How to search crystals that contain germanium for a target band gap

Our goal is a crystal with a band gap of 3.86 eV, within 0.10 eV, chosen from 9 crystals that contain germanium. The calculations use BLYP in Quantum ESPRESSO, and we run them for one candidate at a time. The crystal structures used here were relaxed beforehand with a different method, PBEsol.

For each candidate, the mean atomic mass is already available. The table below lists it.

| candidate | structure | mean atomic mass (u) |
|---|---|---|
| SiGeN2O | Cc | 28.95 |
| TiSi2GeN4O2 | P1 | 26.47 |
| Ni4SiGe | Pmn2_1 | 55.91 |
| GeO2 | P3_221 | 34.88 |
| GaIr3Ge2 | P6/mmm | 131.94 |
| Si3Ge4 | R3m | 53.54 |
| MgGa2GeN4 | I-4 | 36.55 |
| Si3Ge3N8 | R3 | 29.59 |
| Mn2Al2SiGe | P4mm | 44.09 |

When we choose among the candidates, a pattern from earlier results helps. In crystals that contain germanium, those with a higher mean atomic mass mostly have a smaller band gap.

1. The first candidate is GaIr3Ge2. Its band gap comes out as 0.00 eV.
2. Since the value is too low, a crystal with a lower mean atomic mass is chosen next. This is Si3Ge4, with 53.54 u, and it gives 0.58 eV.
3. Too low, so next comes SiGeN2O with a lower mean atomic mass of 28.95 u, giving 3.90 eV.

The result for SiGeN2O, 3.90 eV, meets the target of 3.86 eV. The search is finished after three runs.